A target formation energy among crystals of space group P4/mmm

Target: a formation energy of -2.47 eV/atom, within 0.10 eV/atom, among 11 crystals of space group P4/mmm. Each candidate is calculated with PBEsol in the unnamed plane-wave code, one after the other.

The following table lists the mean nearest-neighbour distance for each candidate, taken from earlier calculations.

| candidate | mean nearest-neighbour distance (Å) |
|---|---|
| SrMgO2 | 2.3891 |
| Nb5WSi4 | 2.7218 |
| NiCu3 | 2.4814 |
| Sr2NbRuO6 | 2.1316 |
| YGaN2 | 2.3047 |
| SrZr3O6 | 2.1997 |
| LaMg2TaO6 | 2.2078 |
| VCu3 | 2.4942 |
| Ba2Sn3PbO9 | 2.2183 |
| InNi2Au | 2.6740 |
| Al2Mo | 2.6448 |

Earlier results for crystals of space group P4/mmm show that those with a larger mean nearest-neighbour distance mostly have a higher formation energy. The search uses this to choose the next candidate.

For NiCu3, the first candidate, the result is 0.01 eV/atom. The result is too high, so the next candidate has a smaller mean nearest-neighbour distance: Sr2NbRuO6, with 2.1316 Å. It gives -2.50 eV/atom. This crystal is the one that was looked for, and the search ends after two runs.